# Adjustment of the Fermi velocity of NiRu3 (P-6m2) by biaxial strain in the (0001) plane

This entry records the search for the biaxial strain in the (0001) plane at which the Fermi velocity of NiRu3 (P-6m2) reaches 4.109 ×10⁵ m/s, within 0.010 ×10⁵ m/s. Each run is a WC calculation performed in SIESTA. Calculations are available only at the following settings: 0, +1, +2 and +3 %.

Starting at 0 %, the value obtained is 4.175 ×10⁵ m/s. At the extreme setting used first, the value was too high. This leaves only the settings on one side to be tried. The run at +2 % gives 4.040 ×10⁵ m/s.

A straight line through the last two runs reaches the target at about +1.0 %. The nearest available setting is +1 %, which gives 4.111 ×10⁵ m/s. The deviation from the target is within the tolerance, and the search stops here.